Which biaxial strain in the (100) plane gives TiNbO4 (Pca2_1) the mean nearest-neighbour distance we want?

The task is to find the biaxial strain in the (100) plane at which TiNbO4 (Pca2_1) has a mean nearest-neighbour distance of 1.9547 Å, within 0.0004 Å, using MACE-MPA-0 calculations in MACE. The search is confined to -3.6, -2.4, -1.2 and 0 %, as these are the only settings at which runs can be made.

The search opens at 0 %, with a result of 1.9628 Å. It is well established that stretching a crystal usually moves its atoms apart. Given that the current value is too high, -2.4 % is the natural next choice, and it yields 1.9577 Å. A linear estimate puts the target at about -3.8 %. With -3.6 % as the closest available setting, the calculation returns 1.9545 Å. With that, the target of 1.9547 Å is met within the tolerance after three runs.